**Finding the share of Ta replaced by Sb that sets the lattice parameter b of NaTaO3 (Pnma)**

Goal: find the share of Ta replaced by Sb that gives NaTaO3 (Pnma) a lattice parameter b of 7.67 Å, to within 0.01 Å. Each run is an r2SCAN calculation in VASP. Calculations exist for 0, 25, 50, 75 and 100 % and for no other settings.

We start at 0 %. The result is 7.78 Å.

The first run used an end setting and gave a value that was too high. Only settings on one side remain. The next is 25 %, which gives 7.75 Å.

A straight line through the last two points gives about 92 %. The nearest available setting is 100 %. It yields 7.67 Å.

The result meets the tolerance. We stop here.